The question is which biaxial strain in the (0001) plane brings the density of Zn2SeS (P3m1) to 4.638 g/cm³, within 0.010 g/cm³. Calculations with PBEsol in VASP 6.6.1 answer it. Runs are possible only at 0, +1.5, +3 and +4.5 %.

First setting: +4.5 %. Result: 4.543 g/cm³. So far the result is too low. Since stretching a crystal usually lowers its density, the next setting is +1.5 %. It gave 4.729 g/cm³. Fitting a straight line to the last two points puts the target at about +3.0 %. The run at +3 %, the nearest option, gives 4.636 g/cm³. This is within the tolerance. The search ends.